Exercise: the shear strain between [110] and [001] that gives Ni (fcc) a chosen mean nearest-neighbour distance

Exercise: at which shear strain between [110] and [001] does the mean nearest-neighbour distance of Ni (fcc) reach 2.480 Å, within 0.001 Å? Calculations with PBE in VASP answer this. The search is restricted to 0, +0.75, +1.5 and +2.25 %, since no other settings can be run.

Run 1, at +1.5 %, gives 2.473 Å. One run below the target fixes no direction, so a second is made at +2.25 %, giving 2.467 Å. By a straight line through the last two runs, the target lies at about +0.62 %. Running +0.75 %, the closest available, yields 2.480 Å. This matches 2.480 Å within the tolerance, which ends the search.